### Screening of crystals of space group I-43d for a chosen formation energy

Here the question is which of 11 crystals of space group I-43d reaches a formation energy of -0.484 eV/atom within 0.030 eV/atom, answered by calculating one candidate at a time with r2SCAN in VASP 6.6.1.

For reference, the table below lists the volume per atom of all candidates, taken from earlier calculations.

```
candidate,volume per atom (Å³)
Ba4Bi3,43.372
La3Pt3As4,22.584
Hf3As4,18.959
Ba4Sb3,41.578
La3Pt3Sb4,25.369
Zr3P4,17.550
Zr3As4,19.464
La3Pt3Bi4,26.761
Y2C3,14.005
Sn3N4,14.851
Lu2C3,12.758
```

In earlier results for crystals of space group I-43d, a larger volume per atom usually came with a lower formation energy. Candidates were selected with this in mind.

Calculation starts with Hf3As4, which gives -0.911 eV/atom.

Since the value falls short, a candidate with a smaller volume per atom comes next. That is Lu2C3 (12.758 Å³), which gives -0.438 eV/atom.

Next, Y2C3 is chosen, since its volume per atom of 14.005 Å³ lies nearest to 13.361 Å³, where a straight line through the last two results meets the target. It gives -0.481 eV/atom.

This crystal is therefore the one sought, and the search ends here.